Question: at which pressure does the band gap of H2C3S2 (P2_1/c) reach 0.973 eV, within 0.020 eV? Answered with rVV10 calculations in the unnamed code. Only the settings 0, 1.5, 3, 4.5 and 6 GPa are open for runs.

First run at 0 GPa: 1.228 eV. With the first run at one end of the range and its value too high, there is only one direction left to search. 3 GPa comes next and yields 0.962 eV. This is within the tolerance, so the search ends.